The question is which of 12 crystals of space group Imma that contain oxygen has a mean nearest-neighbour distance of 1.94 Å, within 0.01 Å. We calculate the mean nearest-neighbour distance one candidate at a time with MACE-MPA-0+D3(BJ) in MACE. We already have the mean atomic mass for all candidates, as shown in the table.

```
candidate  mean atomic mass (u)
MgSnO2                       44
ZnSnO2                       54
LaGaO3                       51
MgAlGaO4                     26
SiO2                         20
KNbWO6                       46
SnO2                         50
SrZrO3                       45
CdSnO2                       66
LaYI2O2                      86
RbNbWO6                      51
LaZrNO2                      55
```

For crystals of space group Imma that contain oxygen, earlier results point to a trend: the mean atomic mass and the mean nearest-neighbour distance mostly rise together. So a higher mean atomic mass suggests a larger mean nearest-neighbour distance, and we pick accordingly.

Starting with LaYI2O2, we get a mean nearest-neighbour distance of 2.66 Å. Since the value is too high, we try MgAlGaO4, which has a lower mean atomic mass of 26 u. Result: 1.94 Å. So this is the one, and the search ends here.